The task is to find, among 8 crystals of space group R3m that contain phosphorus, a crystal whose Young's modulus is 32 GPa, with a tolerance of 3 GPa. Each candidate is calculated in turn using PBE+D3(BJ) in CP2K.

The following table shows the formation energy of the candidates, as found in earlier calculations.

| candidate | formation energy (eV/atom) |
|---|---|
| CdSnSbP | 0.02 |
| CdSnBiP | 0.05 |
| Al2AsP | −0.52 |
| Al4AsP3 | −0.56 |
| Al5As3P2 | −0.49 |
| GaAlP2 | −0.52 |
| CdSnAsP | −0.02 |
| Cd2PCl | −0.39 |

Within crystals of space group R3m that contain phosphorus, earlier calculations suggest that a higher formation energy usually comes with a lower Young's modulus. That tendency guides which candidate is tried next.

The search begins with Al5As3P2, for which the calculation gives 112 GPa. That is too high, so the next candidate is a crystal with a higher formation energy: CdSnSbP, whose formation energy is 0.02 eV/atom. It gives 47 GPa. As the result lies above the target, the next choice is CdSnBiP, with a higher formation energy of 0.05 eV/atom. It gives 32 GPa. This is the crystal that was sought, so the search stops after three runs.